I wanted to find which of 8 crystals of three elements has a mean nearest-neighbour distance of 3.0209 Å, within 0.0200 Å, calculating the mean nearest-neighbour distance for one candidate at a time with AM05 in Quantum ESPRESSO. Known mean atomic mass of the candidates:

| candidate | structure | mean atomic mass (u) |
|---|---|---|
| Cu2PbS2 | I4/mmm | 79.7 |
| Al2PN | R3m | 24.7 |
| SnPbSe2 | R-3m | 121.0 |
| BaMg2Sb2 | P-3m1 | 85.9 |
| BaAg2O2 | P-3m1 | 77.0 |
| Zr3HfSe8 | P-43m | 90.3 |
| Zr2RuC | P6_3/mmc | 73.9 |
| BaLiAs | P-6m2 | 73.1 |

I guide the choice by a trend seen in earlier results for crystals of three elements: those with a higher mean atomic mass mostly have a larger mean nearest-neighbour distance.

My first calculation was for Zr2RuC. It gave 2.4078 Å. Since the value falls short of the target, I took SnPbSe2, whose mean atomic mass is higher at 121.0 u. The result was 3.0032 Å. That matches the target of 3.0209 Å within the tolerance, so this is the crystal I was after.